# Which pressure gives Sr2ZrHfO6 (Amm2) the lattice parameter a we want?

At which pressure does the lattice parameter a of Sr2ZrHfO6 (Amm2) reach 8.13 Å, to within 0.01 Å? Calculations with PET-OMat-S in UPET can answer that. Runs are possible at 0, 4, 8 and 12 GPa, and at no other settings.

A first calculation is made at 0 GPa. It returns 8.31 Å. It is well established that pressure usually shortens the lattice parameters. Given that the current value is too high, 4 GPa is the natural next choice, and it yields 8.24 Å. A straight line through the last two runs reaches the target at about 10.3 GPa. The nearest available setting is 12 GPa, which gives 8.13 Å. Close enough: the search is complete.

For reference, the following table collects each run from the account above, in the order it was done.

```
pressure (GPa)  a (Å)
0                8.31
4                8.24
12               8.13
```